**Nb6AsP5 (C2): strain along [100] under uniaxial stress required for a given mean nearest-neighbour distance**

For Nb6AsP5 (C2), the strain along [100] under uniaxial stress giving a mean nearest-neighbour distance of 2.539 Å, to within 0.001 Å, was sought through a series of calculations with CHGNet 0.3.0 in the chgnet package. Only the settings 0, +1, +2 and +3 % were open to calculation.

Starting at 0 %, the calculation returned 2.542 Å.

The value from the first run was too high, and that run had already used a setting at the limit of the range. This left settings on one side only. The run with +1 % gave 2.539 Å. This was within the tolerance, and the search ended.